## Biaxial strain in the (0001) plane as a control on the mean nearest-neighbour distance of Si4Ge (R3m)

Calculations with Tersoff in LAMMPS serve to locate the biaxial strain in the (0001) plane at which Si4Ge (R3m) reaches a mean nearest-neighbour distance of 2.3458 Å, within 0.0010 Å. Runs are possible at -1.5, -0.75, 0, +0.75 and +1.5 % only, so the answer has to be one of these settings.

With the setting at 0 %, the first result is 2.3607 Å. The value so far is too high. Since stretching a crystal usually moves its atoms apart, the next setting is -1.5 %, which gives 2.3465 Å. That result lies close enough to 2.3458 Å, so no further run is needed.